GaAlAs2 (R3m): the pressure needed for a wanted change in volume per atom

At which pressure does the change in volume per atom of GaAlAs2 (R3m) reach −1.978 %, within 0.090 %? I answer this with r2SCAN calculations in VASP. Runs are available at 0.5, 1, 1.5 and 2 GPa and at no other settings.

The first run, at 0.5 GPa, gives −0.643 %. My first run used the setting at one end of the range, and its result came out too high. That leaves only settings on one side, so I ran 1 GPa next, which gives −1.305 %. A straight line through the last two runs reaches the target at about 1.51 GPa. The nearest available setting is 1.5 GPa, which gives −1.923 %. The value is close enough to −1.978 %, so I end the search after three runs.

For reference, I give the full list of runs in the order in which they were carried out.

| pressure (GPa) | change in volume (%) |
|---|---|
| 0.5 | −0.643 |
| 1 | −1.305 |
| 1.5 | −1.923 |